At which biaxial strain in the (001) plane does the mean nearest-neighbour distance of TiCd (P4/nmm) reach 2.852 Å, within 0.002 Å? Calculations with PBEsol in the unnamed plane-wave code answer this. The choice is limited to 0, +1, +2 and +3 %, since runs are possible only there.

Starting at 0 %, the value is 2.837 Å.
+2 % comes next and gives 2.869 Å. It was chosen because the value so far is too low and stretching a crystal usually moves its atoms apart.
Through the last two results, a straight line meets the target at about +0.9 %, so the next run is at +1 %. It gives 2.853 Å.
The result is within the tolerance, and no further run is needed.